# Tuning the density of Hf2SiGeO8 (I-4) through the biaxial strain in the (110) plane

In this exercise we ask at which biaxial strain in the (110) plane the density of Hf2SiGeO8 (I-4) reaches 8.18 g/cm³, within 0.02 g/cm³. We answer the question with PBEsol calculations in VASP. The calculations in this exercise can only be run at the following settings: -2.4, -1.2, 0, +1.2 and +2.4 %.

As a starting point we take +2.4 %, and the result is 7.95 g/cm³. Our current result is too low, and we know that stretching a crystal usually lowers its density. This tells us which side of the range to search, and the next run, with +1.2 %, gives 8.07 g/cm³. The linear estimate based on the last two runs is about +0.1 %. Since 0 % is the nearest setting we have, we run there and find 8.18 g/cm³. This lies within the tolerance of the target, so the search ends here.